### Finding the right formation energy among crystals that contain tantalum

To find which of 13 crystals that contain tantalum reached a formation energy of −0.511 eV/atom, within 0.050 eV/atom, candidates were calculated singly with PET-OMat-S in UPET. Previous calculations supplied the starting point, namely the mean nearest-neighbour distance of each candidate, listed here.

| candidate | structure | mean nearest-neighbour distance (Å) |
|---|---|---|
| Ta3NbGe4 | Pmmm | 2.63 |
| Ta6VSiC4 | P-6m2 | 2.29 |
| Ta2VC3 | P-6 | 2.12 |
| TaMo2CN2 | Cm | 2.19 |
| ZrTa5NiGe2 | Amm2 | 2.64 |
| TaCu2 | cubic Laves | 2.58 |
| HfTaSiC | R3m | 2.34 |
| TaNb3AsP3 | Cm | 2.55 |
| TaAs | I4_1md | 2.62 |
| TaNb7N8 | Fmm2 | 2.24 |
| Ta4NbN5 | P-6m2 | 2.24 |
| TaW2Ge6 | C222 | 2.65 |
| TaW6 | R-3 | 2.75 |

Earlier results for crystals that contain tantalum showed that those with a larger mean nearest-neighbour distance mostly had a higher formation energy, and this guided the choice.

The calculation for Ta3NbGe4, the first candidate, gave 0.057 eV/atom.

Too high, and the search moved to a smaller mean nearest-neighbour distance, choosing HfTaSiC (2.34 Å), which gave −0.580 eV/atom.

Too low, and the search moved to a larger mean nearest-neighbour distance, choosing TaNb3AsP3 (2.55 Å), which gave −0.880 eV/atom.

The result for TaNb3AsP3 moved away from the target, against the rule of thumb, so the mean nearest-neighbour distance was not all that counted. The search went on. Since the value was below the target, TaAs was tried next, with a larger mean nearest-neighbour distance of 2.62 Å. The result was −0.525 eV/atom.

That was close enough to −0.511 eV/atom, so this crystal was the one the search had been looking for. It took four runs.